Among 10 crystals that contain nitrogen, a crystal with a density of 10.4 g/cm³ within 0.3 g/cm³ is sought. The density is obtained for one candidate after another from AM05 calculations in Quantum ESPRESSO 7.5.

For all candidates, the mean atomic mass is available in advance, as given in the following table.

```
candidate          mean atomic mass (u)
TiTaN2 (P-3m1)                    64.21
InN (zinc blende)                 64.41
InBAsN (P3m1)                     53.64
YAlN2 (P3m1)                      35.98
MgHf3N4 (Pm-3m)                   76.98
MoN (P6_3/mmc)                    54.98
WN (P6_3/mmc)                     98.92
BN (zinc blende)                  12.41
Ti3CrMo2N6 (P-6)                  39.29
ZrHf2C2N (P3m1)                   81.04
```

Previous results for crystals that contain nitrogen suggest that a higher mean atomic mass is mostly accompanied by a higher density. The next candidate is chosen on this basis.

The initial candidate is BN, which gives 3.5 g/cm³. With the result too low, a candidate with a higher mean atomic mass is selected, namely MoN at 54.98 u. It yields 9.4 g/cm³. Drawing a straight line through the two most recent results gives a mean atomic mass of roughly 62.20 u. Among those left, TiTaN2 (64.21 u) is nearest and yields 10.5 g/cm³. This is the crystal in question, and no further candidates are examined.